Goal: find, among 9 crystals that contain tin, a crystal whose density is 7.1 g/cm³ within 0.2 g/cm³. Calculations use MACE-MPA-0 in MACE 0.3.16, one candidate at a time. The mean atomic mass of each candidate is already known and is listed below.

\begin{tabular}{lrr}
\hline
candidate & structure & mean atomic mass (u) \\
\hline
Fe3CoNi2Sn6 & Cmmm & 88 \\
La3Sn2N3O4 & Immm & 63 \\
LaSn2 & Cmmm & 125 \\
MoSnS4 & Cmmm & 57 \\
ScNbSn2O6 & Amm2 & 47 \\
Co2Cu3AgSn2 & R3m & 82 \\
Ni3Cu3Sn2 & R3m & 76 \\
CdSnTe2 & R-3m & 122 \\
NiAuSn2 & P-6m2 & 123 \\
\hline
\end{tabular}

Previous data on crystals that contain tin link a higher mean atomic mass to a higher density in most cases, and that steers which candidate comes next.

CdSnTe2 is calculated first and gives 6.6 g/cm³. The result lies below the target, so the search moves to a higher mean atomic mass. LaSn2, at 125 u, gives 7.2 g/cm³. Found it. This crystal meets the tolerance after two runs.